## Finding a crystal with a given volume per atom among crystals that contain tellurium

Target: a volume per atom of 15.47 Å³, within 0.40 Å³, from a pool of 11 crystals that contain tellurium. Each run covers one candidate, using PBE in VASP 6.6.1.

The candidates and their known mean atomic masses are as follows.

```
candidate,structure,mean atomic mass (u)
ZnSiTe3,R3c,95
Zn6TeSO4,Cm,51
KInTe2,I4/mcm,102
Pb8Te7Se,C2/m,164
Y2PTe2S,P-3m1,83
Sc2GeTe2Se2,Imm2,82
Zn4Hg4Te4Se3S,Pm,115
Zn6SnTe6Se,Cm,97
EuZnTe2,R-3m,118
InAuTe2,P3m1,142
ZnPb3Te2S2,P4/mmm,126
```

For crystals that contain tellurium, earlier results mostly pair a higher mean atomic mass with a larger volume per atom. Candidates are picked with this in mind.

For EuZnTe2, the first candidate, the result is 29.80 Å³. The value lies above the target. Next is Zn6TeSO4, whose mean atomic mass of 51 u is lower, and it gives 15.56 Å³. With this result, the crystal that was looked for is found after two runs.